Setting the biaxial strain in the (0001) plane to obtain a target band gap for BN (wurtzite)

The task is to find the biaxial strain in the (0001) plane at which BN (wurtzite) has a band gap of 7.800 eV, to within 0.007 eV, using calculations with GLLB-SC in GPAW. All calculations start from structures that were relaxed with PBE in a previous step. You are limited to the settings 0, +0.5, +1 and +1.5 %, and no runs can be made at values in between.

We begin with a run at 0 %, which gives 7.756 eV.

Run one took an extreme setting and fell short. Settings on one side are all that is left. Trying +1 % gives 7.846 eV.

A straight line through the last two runs reaches the target at about +0.49 %. The nearest available setting is +0.5 %, and it gives 7.803 eV.

The result is within the accepted tolerance, so we can stop.

The runs discussed so far are summarised below, in the sequence in which they were performed.

```
strain (%)  band gap (eV)
0                   7.756
1                   7.846
0.5                 7.803
```